The question here is at which strain along [0001] under uniaxial stress the volume per atom of Ga3InN4 (P3m1) reaches 12.15 Å³, within 0.01 Å³, and we answer it with PBEsol calculations in Quantum ESPRESSO. What we have to work with is a fixed set of settings, namely -3, -2, -1 and 0 %.

Our opening run at −2 % yields 12.21 Å³. What we have so far is too high. Physics helps here: stretching a crystal usually gives it more volume. Following that, the next setting is −3 %, and it gives 12.15 Å³. That is within the tolerance of the target, so the search stops here.